Finding the pressure that gives Zr2HfTiO8 (P-4m2) the wanted density

This entry searches for the pressure at which the density of Zr2HfTiO8 (P-4m2) is 7.2 g/cm³, allowing 0.1 g/cm³. PBE calculations in VASP 6.6.1 supply the values. For reference, the settings that can be run are 0, 4, 8 and 16 GPa. Values in between cannot be computed directly.

I start at 0 GPa, which gives 6.7 g/cm³.
The value so far is too low. Since pressure raises the density, the next run moves to 4 GPa, which gives 6.8 g/cm³.
A linear estimate from the last two points puts the target near 20.0 GPa. I run at 16 GPa, the closest setting, and get 7.2 g/cm³.
That is close enough to the target of 7.2 g/cm³, and the search stops after three runs.